**Which strain along [100] under uniaxial stress sets the density of Mn2PBr (Cm) to a given value**

For Mn2PBr (Cm), I searched for the strain along [100] under uniaxial stress that gives a density of 4.609 g/cm³ within 0.004 g/cm³, using PBE in the unnamed code. Only -2, -1, 0, +1 and +2 % can be run, and nothing in between.

The initial calculation at -1 % gives 4.632 g/cm³. The last value is too high, and stretching a crystal usually lowers its density. The next setting is therefore 0 %, with a result of 4.609 g/cm³. This meets the target within the tolerance. Total: two runs.